A target lattice parameter a of 5.8085 Å, with a tolerance of 0.0400 Å, is set for CuInS2 (I-42d). The required share of S replaced by Te is located by calculations with PBEsol in Quantum ESPRESSO 7.5. Only the settings 0, 25, 50, 75 and 100 % are available for runs.

The first run, at 100 %, gives 6.1852 Å. 50 % was chosen next and gave 5.8239 Å. It was selected because the first run, made at an extreme setting, gave a value that was too high, which leaves only the settings on one side. The tolerance is met, and the search is concluded after two runs.